## A target maximum zone-centre phonon frequency without LO shift among crystals of space group Cmme

Which of 11 crystals of space group Cmme has a maximum zone-centre phonon frequency without LO shift of 358.03 cm⁻¹? A deviation of up to 8.00 cm⁻¹ is accepted. The maximum zone-centre phonon frequency without LO shift is computed with PET-MAD-S 1.6 in UPET 0.3.1, for one crystal after another.

The following table lists the bulk modulus of each candidate. These values come from earlier calculations.

```
candidate	bulk modulus (GPa)
NbMo	146.77
Mg3AsP	57.41
TiAl4Cu	94.88
Zn3AsP	73.04
WMoSi4	196.12
Cd3AsP	57.07
Cd3BiAs	37.30
Cd3SbAs	44.77
ZrAl4Cu	90.39
Al4CuW	100.46
Cu3AsP	100.25
```

Earlier results for crystals of space group Cmme show that those with a higher bulk modulus mostly have a higher maximum zone-centre phonon frequency without LO shift. This guides the choice of candidates. TiAl4Cu is calculated first. It gives 367.17 cm⁻¹. The value exceeds the target. A crystal with a lower bulk modulus is chosen next: ZrAl4Cu, at 90.39 GPa. It gives 361.73 cm⁻¹. The sought crystal has been found. No further candidates are checked.